The biaxial strain in the (0001) plane required for a given mean nearest-neighbour distance of Ga5Co2Ru3 (R-3m)

For Ga5Co2Ru3 (R-3m), the biaxial strain in the (0001) plane is sought at which the mean nearest-neighbour distance equals 2.4894 Å, within 0.0020 Å. Calculations with PBE, carried out in VASP 6.6.1, provide the answer. It should be understood that results can be obtained solely at -1.5, 0, +1.5 and +3 %.

The search begins at 0 %, where the value obtained is 2.5154 Å. The result lies above the target. To establish which way to move, a second run is made at +3 %, yielding 2.4881 Å.

This value lies within the tolerance, so no further runs are needed. Interpolated between the runs, the exact target of 2.4894 Å lies at approximately +2.86 %.